My aim was to find the pressure for which the lattice parameter a of TiAl2Ag (P4/mmm) comes to 4.214 Å with an accuracy of 0.006 Å. I did this with SevenNet-0 in SevenNet 0.13.0. My calculations are limited to the settings 0, 1.5, 3, 4.5 and 6 GPa.

The first calculation was at 0 GPa, and the result was 4.227 Å. Because pressure usually shortens the lattice parameters, and my value was too high, I tried 1.5 GPa next and obtained 4.198 Å. Neither 0 GPa nor 1.5 GPa gives a result within the tolerance of the target, although the target of 4.214 Å lies between their results and the two settings are neighbours. The best I could get was 4.227 Å with 0 GPa. A straight line between the two results reaches the target at roughly 0.7 GPa.